Searching crystals that contain zirconium for a chosen refractive index

Which of 8 crystals that contain zirconium has a refractive index of 3.045, within 0.070? The refractive index is calculated for one candidate at a time with PBE+D3(BJ) in the unnamed plane-wave code. The table below lists the band gap for each candidate. These values come from earlier calculations.

| candidate | band gap (eV) |
|---|---|
| Zr3HfP4I4 (P3m1) | 1.4 |
| ZrPI (P3m1) | 1.4 |
| ZrHfF8 (C222) | 5.8 |
| ZrCl4 (C2/c) | 3.5 |
| Zr2TiSnN4Cl4 (Fmm2) | 1.3 |
| ZrHfI8 (P2) | 1.8 |
| ZrHf3P4I4 (P3m1) | 1.5 |
| ZrHfP2I2 (Pm) | 1.4 |

The choice is guided by earlier results for crystals that contain zirconium. In these, the crystals with a larger band gap mostly have a lower refractive index.

Starting with ZrPI, we obtain 3.544.

The value exceeds the target, so a crystal with a larger band gap comes next. For ZrHfI8, with 1.8 eV, the result is 2.345.

Linear estimate from the last two results: band gap about 1.6 eV. The nearest remaining candidate, ZrHf3P4I4 at 1.5 eV, gives 3.405.

No crystal was found. To see why the search stops, compare two facts. First, the results so far and the search rule require a band gap between 1.5 eV and 1.8 eV. Second, none of the candidates not yet tried lies in that range. The result nearest to the range was 3.405, for ZrHf3P4I4.